We search 13 crystals of space group P6_3mc for a crystal whose elastic constant C13 is 50 GPa to within 1 GPa. Each candidate is calculated separately with Stillinger-Weber, using LAMMPS. The mean nearest-neighbour distance of each candidate is known from earlier calculations and is listed in the table below.

| candidate | mean nearest-neighbour distance (Å) |
|---|---|
| ZnHgSe2 | 2.497 |
| Zn2CdTe3 | 2.663 |
| Zn2HgS3 | 2.366 |
| Hg3TeSe2 | 2.659 |
| CdHgS2 | 2.529 |
| CdS | 2.526 |
| HgCdSe2 | 2.623 |
| ZnHg3S4 | 2.423 |
| Zn3Te2Se | 2.547 |
| HgCdTe2 | 2.800 |
| HgS | 2.536 |
| Zn2CdS3 | 2.364 |
| ZnSe | 2.455 |

Among crystals of space group P6_3mc, a larger mean nearest-neighbour distance has mostly gone with a lower elastic constant C13 in earlier results. This guides which candidate to try next. We start with HgCdTe2, which gives 29 GPa. Because the last result is too low, the next choice is Zn3Te2Se, a crystal with a smaller mean nearest-neighbour distance (2.547 Å). It gives 45 GPa. From a straight line through the two most recent results, the target corresponds to a mean nearest-neighbour distance of about 2.468 Å. The closest remaining crystal is ZnSe (2.455 Å), with a result of 42 GPa. The result for ZnSe moved away from the target, against the rule of thumb, so the mean nearest-neighbour distance is not the only factor. We continue the search. Since the result is below the target, the next candidate should have a smaller mean nearest-neighbour distance. We choose Zn2CdS3 (2.364 Å), which gives 55 GPa. A linear estimate from the last two results places the target near a mean nearest-neighbour distance of 2.399 Å. The nearest remaining candidate is ZnHg3S4 (2.423 Å), which yields 50 GPa. This meets the target: ZnHg3S4 has 50 GPa, found in five runs.